This section describes a search for the share of Te replaced by Se that brings the volume per atom of Te (Pm-3m) to 21.49 Å³, within a tolerance of 0.50 Å³. All runs used PBEsol in the unnamed code. Runs could be performed only at 0, 37.5, 50, 75 and 100 %.

A first run at 37.5 % gives 27.58 Å³. This is too high, and a single run does not show in which direction to move, so a second run was made at 0 %. It gives 31.24 Å³. A straight line through the last two runs reaches the target at about 100 %. The nearest available setting is 100 %, which gives 21.62 Å³. With this, the target of 21.49 Å³ is met within the tolerance, and the search is finished after three runs.

The table below lists all runs described above, in the order in which they were carried out.

```
share replaced (%)  volume per atom (Å³)
37.5                               27.58
0                                  31.24
100                                21.62
```